### Finding the strain along [100] under uniaxial stress that gives Zr3GeO8 (I-42m) the uniaxial stress I want

The aim is to locate the strain along [100] under uniaxial stress for which the uniaxial stress of Zr3GeO8 (I-42m) comes to 2.72 GPa within 0.30 GPa, using PBE in GPAW. We can run the calculation at -1, -0.5, +0.5 and +1 % and at no other setting.

The search begins at -0.5 %, which gives -1.30 GPa.

At this point the result is too low. We know that more stretching needs more tensile stress, so the search moves to +0.5 %, and that run gives 1.46 GPa.

From a straight line through the last two runs, the target should be met at around +0.96 %. The closest setting is +1 %, and it gives 2.80 GPa.

This is close enough to the target of 2.72 GPa, and the search ends after three runs.

The table below lists every run from the steps above, in the order they were carried out.

```
strain (%)  uniaxial stress (GPa)
-0.5                        -1.30
0.5                          1.46
1                            2.80
```